The search looks among 10 crystals of four elements for one with a maximum zone-centre phonon frequency without LO shift of 176.77 cm⁻¹, to within 10.00 cm⁻¹. Candidates are calculated one after the other with MACE-MPA-0 in MACE 0.3.16.

Earlier calculations provide the volume per atom for all candidates, shown in the table.

| candidate | structure | volume per atom (Å³) |
|---|---|---|
| ScGaBi2O6 | R-3 | 13.39 |
| InHgSnO4 | Pmc2_1 | 14.56 |
| CdCu2GeS4 | Ama2 | 20.72 |
| Ge4Te2SeS | C2/m | 24.11 |
| Al2GaInO6 | R3 | 9.97 |
| BaSrGe2S6 | P-6m2 | 23.70 |
| MgHfAl2O6 | R32 | 9.63 |
| TiMo3CN | Imm2 | 12.32 |
| Al2GaP2N | P3m1 | 17.02 |
| Y2GaInO6 | R3 | 13.20 |

Among crystals of four elements, a larger volume per atom has mostly gone with a lower maximum zone-centre phonon frequency without LO shift in earlier results, and the search uses this as a guide.

The calculation for TiMo3CN, the first candidate, gives 575.85 cm⁻¹. Too high, so Ge4Te2SeS is tried next, with a larger volume per atom of 24.11 Å³. Its result is 172.40 cm⁻¹. This crystal is the one that was looked for, so the search ends after two runs.